### Required biaxial strain in the (0001) plane for a given mean nearest-neighbour distance of ZnO (wurtzite)

The question is at which biaxial strain in the (0001) plane the mean nearest-neighbour distance of ZnO (wurtzite) reaches 2.014 Å, within 0.002 Å. I answer it with MACE-MPA-0 calculations in MACE 0.3.16. My runs are limited to 0, +1.5, +3 and +4.5 %.

The first run, at 0 %, gives 2.003 Å. Status: the value is too low. From physics, stretching a crystal usually moves its atoms apart. I therefore ran +3 % next, which returned 2.029 Å. From the last two runs, a linear estimate points to about +1.3 %, so I chose +1.5 % as the nearest available setting. It gives 2.015 Å. That meets the target within tolerance. I ended the search after three runs.

The table below lists every run described above, in the order I made them.

| strain (%) | mean nearest-neighbour distance (Å) |
|---|---|
| 0 | 2.003 |
| 3 | 2.029 |
| 1.5 | 2.015 |